Our target is a band gap of 2.295 eV for SiGeSn2O8 (Cmm2), within 0.020 eV. We vary the strain along [001] under uniaxial stress and calculate each setting with rSCAN in GPAW. Before these calculations, PBEsol relaxes all crystal structures. At present the workflow accepts just the settings -4.5, -3, -1.5 and 0 %.

At -3 %, the first calculation yields 2.432 eV. Too high so far. To learn which way to go, we add a run at -1.5 %, which gives 2.292 eV.

The result matches 2.295 eV within the tolerance, and the search stops after two runs. If we interpolate between the runs, exactly 2.295 eV falls at about -1.53 %.